To identify which of 10 films that contain aluminium has a work function of 4.10 eV within 0.03 eV, we calculate the candidates one at a time with PBEsol in VASP 6.6.1.

Earlier calculations report the mean nearest-neighbour distance of all candidates, and the table below summarises these values.

| candidate | crystal structure | film | mean nearest-neighbour distance (Å) |
|---|---|---|---|
| Al5NiAg2(110) | Pmm2 | 11.6 Å | 2.58 |
| Li5Mg6Al9(111) | – | 12 Å, Mg at the surface | 2.78 |
| Zn2Al3(001) | Immm | 7.1 Å | 2.74 |
| Al3Ag(111) | Cu3Au type | 9.3 Å | 2.82 |
| AlGaInAu2(0001) | – | 13 Å, Al at the surface | 2.61 |
| Al3Ir(010) | C2/m | 4.4 Å | 2.60 |
| AlNi2Pt2Si3(010) | – | 11 Å, Al at the surface | 2.34 |
| Ti2AlMo(110) | Heusler | 6.7 Å | 2.66 |
| Al2CoNiCu2(10-10) | – | 7 Å, Co at the surface | 2.41 |
| Zr2Al(11-20) | P6_3/mmc | 4.9 Å | 2.87 |

In earlier results for films that contain aluminium, the work function is mostly smaller where the mean nearest-neighbour distance is larger. This guides which candidate we examine next.

The first candidate, AlNi2Pt2Si3(010), gives 4.24 eV. This is too high, so we turn to a crystal with a larger mean nearest-neighbour distance: Al2CoNiCu2(10-10), with 2.41 Å, gives 4.88 eV. With Al2CoNiCu2(10-10), the result moves the wrong way, against the rule of thumb. This means mean nearest-neighbour distance does not account for everything, and we go on with the search. Being above the target, this points to a crystal with a larger mean nearest-neighbour distance, and Al3Ag(111), at 2.82 Å, yields 4.12 eV. The result identifies this crystal as the one sought.